### Searching crystals that contain sulfur for a specified density

This search looks for a crystal with a density of 4.8 g/cm³, within 0.1 g/cm³, among 12 crystals that contain sulfur. Each candidate is calculated separately with PBE as implemented in Quantum ESPRESSO.

The mean atomic mass of each candidate is already known and is listed below.

| candidate | structure | mean atomic mass (u) |
|---|---|---|
| MgHg4S5 | R3m | 99 |
| NaLiSeS | P3m1 | 35 |
| KLiSO4 | P6_3 | 20 |
| SrIn2S4 | Cccm | 64 |
| GaIn2S3 | Immm | 66 |
| Cd4SeS3 | P-43m | 78 |
| LiAuS2 | P1 | 67 |
| SnTeS | F-43m | 93 |
| MgHgS2 | R3m | 72 |
| Zn4TeSe2S | P3m1 | 72 |
| HgSbS2 | P3m1 | 97 |
| V4GeS8 | F-43m | 41 |

Among crystals that contain sulfur, a higher mean atomic mass has in earlier results mostly gone with a higher density, and the choice is made accordingly.

Starting with NaLiSeS, the calculated density is 2.7 g/cm³.

The result is too low. The next candidate therefore has a higher mean atomic mass: Cd4SeS3, at 78 u, which gives 4.8 g/cm³.

This lies within the tolerance, which identifies this crystal as the one sought.